### Search among crystals of space group P-6m2 for a given maximum zone-centre phonon frequency without LO shift

The question here is which of 14 crystals of space group P-6m2 has a maximum zone-centre phonon frequency without LO shift of 731 cm⁻¹, within 20 cm⁻¹. I calculated the maximum zone-centre phonon frequency without LO shift for one candidate at a time with PBEsol in VASP 6.6.1. The bulk modulus of each candidate is known from earlier calculations and is listed in the following table.

```json
[
  {"candidate": "Na6BiP", "bulk modulus (GPa)": 22},
  {"candidate": "WMo2C3", "bulk modulus (GPa)": 385},
  {"candidate": "Na6BiAs", "bulk modulus (GPa)": 21},
  {"candidate": "YGaIn2O6", "bulk modulus (GPa)": 156},
  {"candidate": "RbBa2PCl2", "bulk modulus (GPa)": 25},
  {"candidate": "CuRh3", "bulk modulus (GPa)": 253},
  {"candidate": "InCu2Sn", "bulk modulus (GPa)": 91},
  {"candidate": "K2Be2BiAs", "bulk modulus (GPa)": 34},
  {"candidate": "InAu2Sb", "bulk modulus (GPa)": 96},
  {"candidate": "NiRu3", "bulk modulus (GPa)": 307},
  {"candidate": "TiV2CN2", "bulk modulus (GPa)": 302},
  {"candidate": "BaAgAs", "bulk modulus (GPa)": 53},
  {"candidate": "Y5GaN6", "bulk modulus (GPa)": 137},
  {"candidate": "Al2CuPt", "bulk modulus (GPa)": 147}
]
```

For crystals of space group P-6m2, earlier results indicate that the maximum zone-centre phonon frequency without LO shift is mostly higher where the bulk modulus is higher. I chose the candidates accordingly. I began with InCu2Sn, which gave 227 cm⁻¹. With the result too low, a higher bulk modulus was called for, and NiRu3 (307 GPa) came next, giving 285 cm⁻¹. As the result was below the target, the next candidate needed a higher bulk modulus. WMo2C3, with 385 GPa, gave 723 cm⁻¹. Its value matches the target of 731 cm⁻¹ within the tolerance, so this is the crystal I was looking for.